Calculations with PET-OMat-S+D3(BJ) in UPET 0.3.1 are used to identify which of 12 crystals of space group P4/mmm reaches a mean nearest-neighbour distance of 2.29 Å, within 0.04 Å, by taking the candidates one at a time.

The following table gives the known mean atomic mass of each candidate.

| candidate | mean atomic mass (u) |
|---|---|
| CsRbPb2Cl6 | 84.55 |
| Sc2AlInN4 | 35.97 |
| CsPbBr2Cl | 107.07 |
| Cs2YAgCl6 | 67.53 |
| SrCaH4 | 21.96 |
| Sr3Hf2SnO9 | 58.84 |
| ScInN2 | 46.95 |
| Li5PH2 | 8.46 |
| Sc5InN6 | 35.30 |
| Cs2SnPbBr6 | 107.12 |
| Ba2InBiO6 | 69.45 |
| KLaTi2O6 | 36.97 |

In earlier results for crystals of space group P4/mmm, a higher mean atomic mass has mostly been accompanied by a larger mean nearest-neighbour distance. We use this trend to decide which of the candidates to examine. Taking Sc2AlInN4 first, we obtain 2.10 Å. Because the last value is too low, the next candidate should have a higher mean atomic mass. ScInN2, at 46.95 u, is chosen and yields 2.28 Å. Because this result meets the target of 2.29 Å within the tolerance, this crystal is the one the search was after.